## Finding the pressure that gives BaCaZr2O6 (P4/mmm) a chosen band gap

We want the pressure that brings the band gap of BaCaZr2O6 (P4/mmm) to 3.22 eV, to within 0.01 eV. Calculations with PBEsol in VASP are used to find it. All structures were first relaxed with PBE and then used as they were. Calculations are available only at the following settings: 0, 2, 4 and 8 GPa.

The first run, at 0 GPa, gives 3.15 eV.

With the first result too low and the first setting already at the edge of the range, there is only one direction left to search. Running 2 GPa next gives 3.17 eV.

A straight line through the last two runs reaches the target at about 7.0 GPa. The nearest setting available is 8 GPa, which gives 3.23 eV.

Since this is close enough to 3.22 eV, within the tolerance, no further runs are needed. The search took three runs in total.